The task is to find the pressure that brings the lattice parameter b of Ga2InBN4 (Cm) to 3.086 Å, within 0.006 Å. Each run is a PBE+D3(BJ) calculation in VASP. Only the settings 0, 5, 10 and 20 GPa are open to us.

The starting point is 0 GPa. There the value is 3.120 Å. At this point the value is too high. A known fact helps here: pressure usually shortens the lattice parameters. It points the search toward 10 GPa. The value for 10 GPa is 3.050 Å. The last two runs define a straight line. That line hits the target at roughly 4.9 GPa. The run at 5 GPa, the nearest setting, gives 3.083 Å. This meets the target. At 5 GPa, the value is 3.083 Å. The search took three runs.